Which of 11 point defects in crystals that contain germanium has a maximum gap near the Fermi level of 4.59 eV, within 0.20 eV? To answer this, the candidates are calculated one at a time with r2SCAN in VASP.

The following table collects known values. It lists the distance to the site's neighbours of each candidate, as found in earlier calculations.

```
candidate,crystal structure,defect,mean distance to neighbours (Å)
Si3Ge5,P3m1,8.33% Sb,2.6252
Si3Ge,Pmc2_1,"Sb-doped, cell of 32 atoms",2.5836
SiGe2Sn,P-4m2,12.5% Ga,2.4482
Ge3SnO8,Cmmm,"N-doped, cell of 24 atoms",1.9653
MgGeN2,Pna2_1,"In-doped, cell of 32 atoms",2.1094
Ge3Sb2O9,–,"Si-doped, sheet, cell of 28 atoms",1.6247
ZrHfGe2O8,I-4,12.5% Ga,1.8572
GeO2,P4_2/mnm,"B-doped, cell of 24 atoms",1.9845
GeSnTeS,R3m,"Al-doped, cell of 28 atoms",2.3451
Mg3ZnGe2O8,R-3m,"In-doped, cell of 28 atoms",2.0281
SiGe3O8,Pmmm,"Ga-doped, cell of 48 atoms",1.9233
```

For point defects in crystals that contain germanium, a larger distance to the site's neighbours mostly goes with a smaller maximum gap near the Fermi level. The search uses this as a guide.

First, Ga-doped SiGe3O8 is calculated. The result is 3.21 eV.

This falls short of the target. The next crystal, Si-doped Ge3Sb2O9, has a smaller distance to the site's neighbours of 1.6247 Å. Its result is 4.70 eV.

That matches the target. No further crystal needs to be checked.